This memo records a search among 10 crystals that contain manganese for a mean nearest-neighbour distance of 2.5809 Å within 0.0300 Å, calculating one candidate at a time with PBEsol in GPAW.

The candidates and their known mean atomic mass values are as follows.

```
candidate	structure	mean atomic mass (u)
Mn2Au5	C2/m	156
MnCo2NiB2	Cm	42
CsMnSb	P4/nmm	103
VMnAs2Br2	Pm	69
MnFeCoPd	Pmmm	69
NaLiMn3Te4	Cm	78
MnFeNiPt	P4mm	91
Mn3Al6CoCu2	P4/mmm	43
Mn2CuPt	F-43m	92
K2MnF6	Fm-3m	27
```

For crystals that contain manganese, earlier results show that those with a higher mean atomic mass mostly have a larger mean nearest-neighbour distance. The next candidate is chosen on this basis.

CsMnSb is calculated first. Its mean nearest-neighbour distance is 3.0262 Å. The result is above the target, so the next candidate has a lower mean atomic mass: Mn3Al6CoCu2, at 43 u. It gives 2.5286 Å. The result is below the target, so the next candidate has a higher mean atomic mass: VMnAs2Br2, at 69 u. It gives 2.4423 Å. Against the rule of thumb, VMnAs2Br2 moved the result away from the target. The mean atomic mass does not determine the outcome alone. The search goes on. To raise the value, a crystal with a higher mean atomic mass is taken: MnFeNiPt, at 91 u. Its result is 2.5346 Å. From a straight line through the two latest results, the target corresponds to a mean atomic mass of about 102 u. The next candidate is Mn2CuPt, at 92 u, with a result of 2.5798 Å. This crystal meets the target of 2.5809 Å within tolerance. The search ends after five runs.